### How the volume per atom of Si6GeC (Pm) depends on strain along [010] under uniaxial stress: status of the search

I am looking for the strain along [010] under uniaxial stress at which the volume per atom of Si6GeC (Pm) comes to 17.507 Å³ (within 0.010 Å³), using PBEsol in VASP 6.6.1. For this question I am limited to the settings 0, +0.8, +1.6 and +2.4 %, and I cannot place runs between them.

I started at +2.4 %, which gives 17.742 Å³. The value so far was too high. Since stretching a crystal usually gives it more volume, I moved to +1.6 %, on the side this points to, and obtained 17.663 Å³. From a straight line through the two most recent points, the target should be near +0.02 %. Running at 0 %, the closest available setting, gives 17.508 Å³. This is within the tolerance, so I stopped the search after three runs.